The aim is to find the pressure at which Ta3SbO10 (P4mm) has a lattice parameter c of 8.8258 Å, to within 0.0300 Å. Calculations were performed with PET-MAD-S 1.6 using UPET 0.3.1. Results exist for the settings 0, 3, 6 and 9 GPa only. Intermediate settings were not computed.

The first run, at 0 GPa, gives 9.3150 Å. As pressure usually shortens the lattice parameters, and the value obtained so far was too high, the search continued with 3 GPa. The result was 9.1567 Å. From the last two points, a linear estimate puts the target at roughly 9.3 GPa. The nearest setting is 9 GPa, where the result is 8.8134 Å. This is within the tolerance, and the search ends here.